### A set mean nearest-neighbour distance sought among crystals that contain aluminium

Of 13 crystals that contain aluminium, one was sought with a mean nearest-neighbour distance of 2.678 Å, within 0.030 Å. The mean nearest-neighbour distance was calculated candidate by candidate, using LDA in SIESTA 5.4.2. Listed below is the mean atomic mass of each candidate, known in advance.

```
candidate,mean atomic mass (u)
YScAl2N4 (C2/m),30.5
TaAlCoCu (Pmm2),82.6
YAl5N6 (R32),25.7
AlAu (CsCl type),112.0
AlAs (wurtzite),51.0
AlSnS2F (P4/mmm),45.8
TiTaAl4 (Amm2),56.1
ZnAl2Se4 (I-4),62.2
AlAg3 (Pmmn),87.6
AlAuBr4 (R-3m),90.6
Al6NiCu4Ru (P2/m),48.0
AlSe (R3m),53.0
Mo2AlC (P-6m2),57.7
```

Among crystals that contain aluminium, a higher mean atomic mass had mostly gone with a larger mean nearest-neighbour distance in earlier results. The search was steered by this. The first crystal calculated was AlSnS2F, with a result of 2.285 Å. Below target, so the search went to TaAlCoCu, whose mean atomic mass of 82.6 u is higher. Result: 2.410 Å. Result too low. Moved to a higher mean atomic mass with AlAu (112.0 u): 2.731 Å. Result too high. Moved to a lower mean atomic mass with AlAuBr4 (90.6 u): 2.692 Å. Its result lay within the tolerance, so this was the crystal looked for. The search ended after four runs.